**Finding the pressure at which Al2CoAg (Heusler) reaches a target Fermi velocity**

The Fermi velocity of Al2CoAg (Heusler) depends on the pressure. Using PBEsol in Elk, we search for the setting that brings it to 5.51 ×10⁵ m/s, within 0.01 ×10⁵ m/s. Before the present calculations, all structures were relaxed with r2SCAN. Only the settings 0, 2.5, 5, 7.5 and 10 GPa can be used in the calculations.

We begin at 0 GPa and obtain 5.26 ×10⁵ m/s.

An extreme setting was tried first. Its result falls short of the target, which leaves settings on one side only. Next: 5 GPa, with 5.39 ×10⁵ m/s.

A linear estimate from the last two runs places the target near 9.6 GPa. We therefore run at 10 GPa, the closest setting available, and obtain 5.52 ×10⁵ m/s.

This agrees with the target of 5.51 ×10⁵ m/s within the tolerance, which concludes the search after three runs.

All of the runs discussed so far are collected in the following table, in the order of execution.

| pressure (GPa) | mean Fermi velocity (×10⁵ m/s) |
|---|---|
| 0 | 5.26 |
| 5 | 5.39 |
| 10 | 5.52 |